At which strain along [001] under uniaxial stress does the volume per atom of Sc2GeTe3Se (Imm2) come to 26.39 Å³, give or take 0.05 Å³? We answer this with PBEsol runs in GPAW 26.7.0. The available settings are limited to -1.5, 0, +1.5 and +3 %, and the answer must be sought among these.

We started at 0 % and got 26.70 Å³.

The value so far is too high. Since stretching a crystal usually gives it more volume, the next run uses -1.5 %, which gives 26.36 Å³.

That is within the tolerance, so the search stops here after two runs.

For the record, interpolation between runs puts exactly 26.39 Å³ at about -1.37 %.